We search 12 point defects in crystals that contain scandium for a defect formation energy of 3.123 eV within 0.300 eV, calculating each candidate separately with PBE in VASP 6.6.1. From earlier calculations, the outward shift of the neighbours of every candidate is known:

| candidate | crystal structure | defect | mean outward shift of neighbours (Å) |
|---|---|---|---|
| ScInN2 | Amm2 | In vacancy (site 3 of 3), cell of 23 atoms | 0.1 |
| Sc3InN4 | Fmmm | In vacancy, cell of 31 atoms | 0.1 |
| Sc2AlInO6 | R3 | Al-on-In antisite, cell of 40 atoms | -0.2 |
| Sc4InN5 | Immm | N vacancy (site 2 of 3), cell of 29 atoms | 0.1 |
| ScGaN2 | R-3m | N vacancy, +1% biaxial strain in the (0001) plane, cell of 27 atoms | 0.1 |
| Sc2GaInN4 | Cmmm | N vacancy (next to 1 Ga, 1 In and 4 Sc), cell of 31 atoms | 0.1 |
| ScInCu2O4 | P-3m1 | Sc-on-In antisite, −1% biaxial strain in the (0001) plane, cell of 32 atoms | -0.1 |
| ScAlGaN3 | Imm2 | Ga vacancy, cell of 29 atoms | 0.1 |
| Sc3Al4GaN8 | R-3m | N vacancy (next to 3 Al, 1 Ga and 2 Sc), cell of 31 atoms | 0.0 |
| Sc3TiN4 | Pm-3m | N vacancy (next to 6 Sc), cell of 31 atoms | 0.1 |
| SrSc2HfGe2 | I4mm | Sc-on-Sr antisite, cell of 30 atoms | -0.2 |
| Sc2GaN3 | Immm | N vacancy (site 2 of 2), cell of 29 atoms | 0.1 |

The search draws on a trend from earlier results: point defects in crystals that contain scandium with a larger outward shift of the neighbours mostly have a higher defect formation energy.

1. For the In vacancy in ScInN2, the first candidate, the calculation yields 4.112 eV.
2. Since the value is too high, we move to a smaller outward shift of the neighbours and calculate the N vacancy in Sc3Al4GaN8 (0.0 Å), which yields 3.373 eV.

That matches the target of 3.123 eV within the tolerance, and the search ends after two runs.